Target: a surface energy of 0.438 J/m² (tolerance 0.020 J/m²) among 12 films that contain arsenic. I run SevenNet-l3i5 in SevenNet 0.13.0 on one candidate after another. The mean nearest-neighbour distance of every candidate is known from earlier calculations. I list them here.

| candidate | crystal structure | film | mean nearest-neighbour distance (Å) |
|---|---|---|---|
| BaNi2AsP(100) | I4mm | 4.0 Å | 2.353 |
| Ga2SbAs(11-20) | R3m | 4.2 Å | 2.481 |
| BaPd2As2(100) | I4/mmm | 6.7 Å | 2.702 |
| AlInAsP(11-20) | R3m | 6.2 Å | 2.447 |
| CoAs(010) | Pnma | 5.2 Å | 2.262 |
| Sr3As4(010) | Fdd2 | 4.4 Å | 2.770 |
| AlGaAg2As2I2(100) | C2 | 6.1 Å | 2.581 |
| FeAsSe(010) | P2_1/c | 5.8 Å | 2.330 |
| Ga2InAsP2(010) | Cm | 8.0 Å | 2.406 |
| PbAs2O6(11-20) | P-31m | 10.0 Å | 1.888 |
| Al3In2As3P2(11-20) | R3m | 6.2 Å | 2.453 |
| In3Sb2As(11-20) | P3m1 | 4.5 Å | 2.757 |

My choice follows earlier results for films that contain arsenic, in which a larger mean nearest-neighbour distance mostly came with a lower surface energy.

I start with CoAs(010): 1.123 J/m².

Since the value is too high, I pick Sr3As4(010), whose mean nearest-neighbour distance is larger at 2.770 Å. Result: 0.448 J/m².

This crystal meets the target of 0.438 J/m², and the search is over.